At which biaxial strain in its plane does the minimum direct gap of Tl4O3 (single layer) come to 1.291 eV, within 0.004 eV? Calculations with PBEsol in GPAW answer this. Runs are available only at the following settings: -2, -1, 0, +1 and +2 %.

The first calculation is done at −1 % and comes out at 1.251 eV. The result falls short of the target. A second run at 0 % is needed to see which way to go, and it gives 1.220 eV. A linear estimate from the last two runs points to about −2.3 %. The run is made at −2 %, the nearest available setting, and yields 1.291 eV. That falls within the tolerance, which completes the search in three runs.